Finding the pressure that gives Ru (hcp) the wanted lattice parameter a

The task is to find out at which pressure the lattice parameter a of Ru (hcp) equals 2.683 Å, within 0.001 Å, using calculations with PET-OMAD-S in UPET 0.3.1. The available settings are 0, 1.5, 3 and 4.5 GPa, and runs can only be done at these values.

For a start, we try 1.5 GPa, which gives 2.687 Å. So far the value is too high. Here some physics helps: pressure usually shortens the lattice parameters. Following that, we try 3 GPa and get 2.683 Å. This result is within the tolerance, and we are done after two runs.